The aim is to find the biaxial strain in the (001) plane at which the in-plane stress of MoGe2 (Pnma) reaches 8.961 GPa, to within 1.000 GPa. This is determined from calculations with PBEsol in GPAW. Results can only be obtained for -3, -1.5, +1.5 and +3 %.

A first run at +1.5 % yields 5.068 GPa.

At this stage the result is too low. It is known that more stretching needs more tensile stress, so the search moved to +3 %, which gave 9.421 GPa.

This meets the target within the tolerance, so the search is complete after two runs.

By interpolation, a value of exactly 8.961 GPa corresponds to about +2.84 %.